Finding the thickness of a film with (11-20) faces that gives ZrTiN2 (P-6m2) a chosen mean nearest-neighbour distance

The question here is at which thickness of a film with (11-20) faces the mean nearest-neighbour distance of ZrTiN2 (P-6m2) reaches 2.002 Å, within 0.005 Å. I answered it with PET-OMat-S calculations in UPET 0.3.1. We were limited to runs at 4.6, 6.1, 7.6 and 9.1 Å.

The search begins at 7.6 Å. Here the result is 2.076 Å. This value is too high. One run does not show which way to go. So a second run is made at 4.6 Å. It gives 2.005 Å. This value is close enough to 2.002 Å. No further runs are needed.